Dependence of the volume per atom of Mo (bcc) on the share of Mo replaced by In

The question here is which share of Mo replaced by In gives Mo (bcc) a volume per atom of 18.21 Å³, within 0.50 Å³. It is answered by a series of PET-MAD-S 1.6 calculations in UPET. Calculations are available only at the settings 0, 25, 50, 75 and 100 %.

The search begins at 75 %, where the result is 20.89 Å³.
Since the result is too high and its dependence on the setting is not yet known, a second calculation is made at 50 %, giving 18.00 Å³.
That result is within the tolerance, and the search is complete after two runs.